# Selecting from films with (11-20) faces by electron affinity

For 12 films with (11-20) faces, r2SCAN calculations in VASP 6.6.1 determine the electron affinity one crystal at a time until one matches 3.791 eV within 0.100 eV. Before these calculations, we relax all crystal structures with PBE. Earlier calculations give the band gap of each candidate, listed below.

| candidate | crystal structure | film | band gap (eV) |
|---|---|---|---|
| GaInSb2(11-20) | P3m1 | 9.1 Å | 1.131 |
| KYS2(11-20) | R-3m | 6.1 Å | 2.193 |
| Sr2H3I(11-20) | P-3m1 | 8.5 Å | 3.063 |
| Al2AsP(11-20) | P3m1 | 11.9 Å | 1.965 |
| AlInSbAs(11-20) | R3m | 8.8 Å | 1.210 |
| AlGa4As5(11-20) | R3m | 6.1 Å | 0.576 |
| YAl2InN4(11-20) | P3m1 | 8.5 Å | 1.647 |
| CdS(11-20) | – | 8 Å, S at the surface | 2.260 |
| Si2Ge3Sn(11-20) | P3m1 | 6.2 Å, H-capped | 1.661 |
| PtTeS(11-20) | P3m1 | 3.8 Å | 0.812 |
| KCaCO3F(11-20) | P-6m2 | 12.9 Å | 4.626 |
| LaLuO3(11-20) | P3m1 | 7.5 Å | 3.350 |

In earlier results, films with (11-20) faces whose band gap is larger mostly show an electron affinity that is smaller. The choice of candidates relies on this. The first candidate is YAl2InN4(11-20), with an electron affinity of 2.850 eV. Too low, so we choose PtTeS(11-20), whose band gap is smaller at 0.812 eV. Its result is 4.075 eV. A linear estimate through the last two results gives a band gap of about 1.006 eV for the target. GaInSb2(11-20), at 1.131 eV, comes closest among those left and yields 3.843 eV. With this result inside the tolerance, the search is complete.